The aim is to find the thickness of a film with (10-10) faces at which the electron affinity of K2GeF6 (P-3m1) reaches 0.78 eV, within 0.01 eV. This is determined from RPBE calculations in SIESTA 5.4.2. The crystal structures were relaxed with PBEsol before these calculations. No runs can be made at settings other than 4.9, 9.7, 14.6 and 19.5 Å.

The initial run is at 19.5 Å. It gives 0.81 eV. The first run used the setting at one end of the range. Its value was too high. Only settings on one side are left, so 9.7 Å is next. It gives 0.75 eV.

With the target bracketed by 9.7 Å and 19.5 Å, the next setting is 14.6 Å. The result is 0.78 eV. The result lies close enough to the target of 0.78 eV, so no further run is needed.